Which of these 13 germanium-doped crystals has a maximum gap near the Fermi level of 1.81 eV, to within 0.10 eV? We work through them one at a time with PBEsol in VASP 6.6.1.

From earlier calculations we already know the distance to the site's neighbours of every candidate. Here they are:

| candidate | crystal structure | defect | mean distance to neighbours (Å) |
|---|---|---|---|
| BaAl2Si2O8 | P-3 | Ge-doped, cell of 39 atoms | 1.7451 |
| BSb | – | Ge-doped, sheet, cell of 32 atoms | 2.6445 |
| Ga3InAs2P2 | R3m | Ge-doped, cell of 32 atoms | 2.4485 |
| AlB2N3 | I-4m2 | Ge-doped, cell of 30 atoms | 1.8475 |
| Al4AsP3 | I-42m | Ge-doped, −0.5% biaxial strain in the (001) plane, cell of 32 atoms | 2.4682 |
| AlInAsP | R3m | Ge-doped, +3% biaxial strain in the (0001) plane, cell of 28 atoms | 2.5563 |
| ScGa2InO6 | P-3m1 | Ge-doped, cell of 30 atoms | 1.8744 |
| YScAl4N6 | Cm | Ge-doped, cell of 36 atoms | 2.3899 |
| ZnSnO3 | R-3 | Ge-doped, cell of 40 atoms | 1.9363 |
| B2PN | R3m | Ge-doped, cell of 28 atoms | 1.9583 |
| ZnSiAs2 | I-42d | Ge-doped, cell of 32 atoms | 2.4350 |
| Si3SnO8 | C2 | Ge-doped, cell of 24 atoms | 1.7369 |
| ScInN2 | R-3m | Ge-doped, cell of 28 atoms | 2.5340 |

To pick candidates we lean on earlier results for germanium-doped crystals: those with a larger distance to the site's neighbours mostly have a smaller maximum gap near the Fermi level.

1. First up is Ge-doped B2PN, with a result of 0.29 eV.
2. The result is below the target. We move to a smaller distance to the site's neighbours and pick Ge-doped Si3SnO8 (1.7369 Å), which gives 3.45 eV.
3. A linear estimate from the last two results points to a distance to the site's neighbours of about 1.8518 Å. The closest remaining candidate is Ge-doped AlB2N3, at 1.8475 Å. It gives 2.92 eV.
4. Above target, so we go to Ge-doped ZnSnO3, whose distance to the site's neighbours is larger at 1.9363 Å. Result: 1.48 eV.
5. The linear estimate says a distance to the site's neighbours of about 1.9159 Å. We pick Ge-doped ScGa2InO6, whose distance to the site's neighbours of 1.8744 Å is the closest available, and obtain 1.85 eV.

This is close enough to the target of 1.81 eV, and the search ends with this crystal after five runs.